Goal: among 11 crystals that contain ruthenium, find one with a density of states near the Fermi level of 0.34 states/eV per atom within 0.03 states/eV per atom. Each candidate is calculated in turn with r2SCAN using VASP. Relaxation of the structures had been done with PBE ahead of these runs.

Known values of mean atomic mass for the candidates are as follows.

```
candidate   structure  mean atomic mass (u)
TiTaRu2        P4/mmm                   108
RuMo7            P2/m                    97
CaRuSeO2       P4/mmm                    50
TaNbPtRu5        Pmm2                   122
AlRuN          P4/nmm                    47
Nb2Ru3N5         R-3m                    56
Ni3RuSi3Ge         Pm                    54
RuMoN2           Pnnm                    56
CoNiRuSi6        I4mm                    43
Cr6IrRuN2      P4/mmm                    63
Ba2VRuO6       P4/mmm                    52
```

The choice is guided by earlier results for crystals that contain ruthenium: where the mean atomic mass is higher, the density of states near the Fermi level is mostly higher too.

For Cr6IrRuN2, the first candidate, the density of states near the Fermi level is 1.22 states/eV per atom. Too high. Turning to a lower mean atomic mass, the next candidate is AlRuN (47 u), which gives 0.34 states/eV per atom. This crystal is the one sought, matching 0.34 states/eV per atom. The search ends after two runs.